Which of 10 films that contain arsenic has an ionisation energy of 5.66 eV, within 0.03 eV? We calculate the ionisation energy with r2SCAN+rVV10 in VASP, one candidate at a time. The crystal structures come from an earlier relaxation with r2SCAN. We know the band gap of each candidate from earlier calculations, and the table shows these values.

<table>
<tr><th>candidate</th><th>crystal structure</th><th>film</th><th>band gap (eV)</th></tr>
<tr><td>Ga3AsN2(110)</td><td>Cmc2_1</td><td>10.3 Å</td><td>1.51</td></tr>
<tr><td>Ga2SbAs(11-20)</td><td>P3m1</td><td>8.3 Å</td><td>1.30</td></tr>
<tr><td>BaRu2As2(101)</td><td>I4/mmm</td><td>3.9 Å</td><td>0.17</td></tr>
<tr><td>In2AsP(11-20)</td><td>P3m1</td><td>6.3 Å</td><td>1.40</td></tr>
<tr><td>Al3BiSbAs(11-20)</td><td>P3m1</td><td>8.6 Å</td><td>0.96</td></tr>
<tr><td>Al2InSbAs2(100)</td><td>Imm2</td><td>10.5 Å</td><td>0.86</td></tr>
<tr><td>InAs(10-10)</td><td>wurtzite</td><td>7.4 Å</td><td>1.10</td></tr>
<tr><td>BeSnAs2(110)</td><td>I-42d</td><td>11.9 Å</td><td>0.57</td></tr>
<tr><td>AlGa2As3(11-20)</td><td>P3m1</td><td>10.0 Å</td><td>1.06</td></tr>
<tr><td>MgSiAs2(110)</td><td>I-42d</td><td>4.2 Å</td><td>1.41</td></tr>
</table>

To choose among the candidates, the search uses what earlier results show for films that contain arsenic, namely that a larger band gap mostly comes with a higher ionisation energy.

For In2AsP(11-20), the first candidate, the calculated ionisation energy is 5.58 eV.

A larger band gap should raise the value, so we try Ga3AsN2(110) (1.51 eV) and find 5.66 eV.

This value meets the target of 5.66 eV, so the search has found its crystal.